A set transverse speed of sound sought among crystals of space group P3m1 that contain germanium

Calculations with r2SCAN in VASP 6.6.1 were run on 8 crystals of space group P3m1 that contain germanium, one at a time, to find one whose transverse speed of sound reached 4.3 km/s within 0.1 km/s. Earlier calculations had given the mean nearest-neighbour distance for every candidate. These values are listed below.

| candidate | mean nearest-neighbour distance (Å) |
|---|---|
| Si2Ge | 2.38 |
| Si5Ge | 2.36 |
| MgGeN2 | 1.87 |
| Si3Ge | 2.37 |
| K2GeSnSb2 | 3.06 |
| Ge3TeSeS | 2.65 |
| SiGe | 2.39 |
| SrAlGeH | 2.12 |

Previous results for crystals of space group P3m1 that contain germanium had shown that the transverse speed of sound was mostly lower where the mean nearest-neighbour distance was larger. This was used to pick candidates.

1. The first crystal calculated was SiGe, with a result of 4.0 km/s.
2. The last result was below the target. Next was Si5Ge, chosen for its smaller mean nearest-neighbour distance of 2.36 Å, and it gave 4.9 km/s.
3. The last result was above the target. Next was Si2Ge, chosen for its larger mean nearest-neighbour distance of 2.38 Å, and it gave 4.4 km/s.

That matched the target of 4.3 km/s within the tolerance, and the search among crystals stopped here.